For SiGeO4 (Cmmm), I searched for the biaxial strain in the (100) plane that sets its in-plane stress to -10.30 GPa, within 1.00 GPa, using RPBE in GPAW 26.7.0. Only the following settings could be computed: -2, -1, +1 and +2 %.

The first calculation, at -1 %, comes out at -6.48 GPa.

So far the value was too high. It is well established that more stretching needs more tensile stress, so the next setting to try was -2 %, and it gave -13.64 GPa. Here the search comes up empty. The results for -2 % and -1 %, two neighbouring settings, lie on either side of the target of -10.30 GPa, but both fall outside the tolerance. -2 % is the closer, giving -13.64 GPa, and a straight line between the two reaches the target near -1.5 %.